The task is to find the pressure at which La2TiGaO6 (P4/mmm) has a lattice parameter c of 7.798 Å, within 0.010 Å. For this, calculations are made with CHGNet 0.3.0 in the chgnet package. Calculations can be run only at the following settings: 0, 5, 10, 15 and 20 GPa.

A value of 7.631 Å is found in the first run, which is made at 20 GPa. The result obtained so far is too low. This can be corrected by using the fact that pressure usually shortens the lattice parameters. On that basis 10 GPa is chosen, giving 7.732 Å. The next setting is found with a straight line through the last two runs, which meets the target at about 3.5 GPa. At 5 GPa, the nearest setting available, a value of 7.798 Å is obtained. This is within the tolerance, so the search is complete.

A complete list of the runs, in the order in which they were made, is given below.

\begin{tabular}{lr}
\hline
pressure (GPa) & c (Å) \\
\hline
20 & 7.631 \\
10 & 7.732 \\
5 & 7.798 \\
\hline
\end{tabular}